There are 14 crystals that contain vanadium to choose from. We want one with an elastic constant C33 of 470 GPa, give or take 20 GPa. We calculate one candidate at a time with PET-OMat-S in UPET.

We already have the formation energy for each candidate from earlier calculations. Here they are.

| candidate | structure | formation energy (eV/atom) |
|---|---|---|
| Ta4VC5 | R-3m | -0.5912 |
| Ti2VMn4W | R-3m | -0.2979 |
| VRuN2 | P4/mmm | -0.1198 |
| Li2ScVRh4 | R-3m | -0.4924 |
| HfVCN | P4/mmm | -0.9576 |
| LaVZn2 | P4/mmm | 0.0455 |
| V3Mn3SnPb | P-6m2 | 0.1307 |
| TiVC2 | P4/mmm | -0.6752 |
| V2Ni9W | R3m | -0.1337 |
| V2GaNiN | P4/mmm | -0.5215 |
| Ta2Nb2VN5 | P-6m2 | -1.1510 |
| Hf2VC3 | I4/mmm | -0.7101 |
| TiTaVC3 | P3m1 | -0.6757 |
| V2CoNiSi2 | R3m | -0.4738 |

The choice was guided by earlier results for crystals that contain vanadium. In that group, those with a higher formation energy mostly have a lower elastic constant C33. Our first candidate is V2CoNiSi2, with a calculated elastic constant C33 of 311 GPa. This is too low. So we pick a crystal with a lower formation energy: TiTaVC3, with -0.6757 eV/atom. It gives 483 GPa. This result is within the tolerance, so the search is over. This is the crystal we wanted.